**Identification of a crystal with a specified mean nearest-neighbour distance among crystals that contain sulfur**

Among 10 crystals that contain sulfur, a crystal with a mean nearest-neighbour distance of 2.5199 Å ± 0.0100 Å is sought. Candidates are calculated one after another using VASP 6.6.1 at the r2SCAN+D4 level.

The candidates and their previously known mean atomic masses are as follows.

| candidate | mean atomic mass (u) |
|---|---|
| Rb2S (antifluorite) | 67.67 |
| Sb2TeS2 (R3m) | 87.05 |
| Mg3CdTe3S (Pmm2) | 75.02 |
| La2SO2 (P-3m1) | 68.38 |
| Al4Te2SeS (P3m1) | 59.27 |
| In2SeS (P-6m2) | 85.17 |
| Li2H2SO5 (P2_1) | 12.80 |
| MgCdHg2Te3S (Pm) | 119.09 |
| HgS (zinc blende) | 116.33 |
| CdSCl (P2_1/m) | 59.97 |

Earlier results for crystals that contain sulfur show that those with a higher mean atomic mass mostly have a larger mean nearest-neighbour distance. This is used to guide the choice of candidates.

The search begins with In2SeS, giving 2.5850 Å. Since the value was above the target, Mg3CdTe3S was tried next, with a lower mean atomic mass of 75.02 u. The result was 2.6337 Å. The value obtained for Mg3CdTe3S runs counter to the rule of thumb, indicating that the mean atomic mass is not all that matters. The search is therefore continued. To bring the value down, the search moved to a lower mean atomic mass: Rb2S, with 67.67 u, gave 3.3556 Å. Against the expected trend, Rb2S moved the value further from the target. Factors other than the mean atomic mass therefore play a part, and the search goes on. As the last result is too high, Li2H2SO5, with a lower mean atomic mass (12.80 u), was calculated next and gave 1.4097 Å. To bring the value up, the next pick had a higher mean atomic mass. It was CdSCl, whose mean atomic mass was 59.97 u, and the result was 2.5232 Å. The target of 2.5199 Å is thereby met within the tolerance, and this crystal is identified as the one sought.